At which share of In replaced by Al does the band gap of Ga2In3P5 (I-4m2) reach 1.328 eV, within 0.090 eV? This is determined here through PBE calculations in the unnamed plane-wave code. The admissible settings are limited to 0, 33.3, 66.7 and 100 %.

The run at 100 % returns 1.649 eV. An extreme setting was used for the first run, and the resulting value exceeded the target. The remaining settings all lie on one side of it. Of these, 66.7 % came next and gave 1.493 eV. On a linear estimate from the last two runs, about 31 % is required. The run at 33.3 %, closest to this, gives 1.051 eV. The results for the adjacent settings 33.3 % and 66.7 % enclose the target of 1.328 eV, yet both lie outside the tolerance. The search thus ends without a match. The better of the two is 66.7 %, at 1.493 eV. Linear interpolation between the results indicates a crossing at about 54 %.